# Which of the crystals of space group Pm has the wanted Young's modulus?

Here it is shown how one of 12 crystals of space group Pm can be found with a Young's modulus within 3 GPa of 35 GPa. Each calculation is made with PBE+D3(BJ) in VASP and covers a single candidate.

The formation energy of each candidate is known from earlier calculations and is listed in the following table.

```
candidate  formation energy (eV/atom)
ZrTiS6                        -1.2459
Al4Te2SeS                     -0.5066
Ga4Te2SeS                     -0.4469
GaIn3Se4                      -0.4849
Ga4Se3S                       -0.5933
Al4Se3S                       -0.7154
In4Te2SeS                     -0.3714
W3MoTe2S6                     -0.7212
ScNbP2I2                      -0.7499
ZrHfSe3S                      -1.4215
TaReS4                        -1.0088
NbAlBr2N2                     -0.9301
```

The choice of candidates can be guided by earlier results for crystals of space group Pm. In those, the Young's modulus was mostly lower when the formation energy was higher. To begin with, the Young's modulus of W3MoTe2S6 is calculated. It is 102 GPa. The result lies above the target. For this reason In4Te2SeS is taken next, as its formation energy is higher (-0.3714 eV/atom). A value of 33 GPa is obtained. This result lies within the tolerance, and the search among the crystals is stopped here after two runs.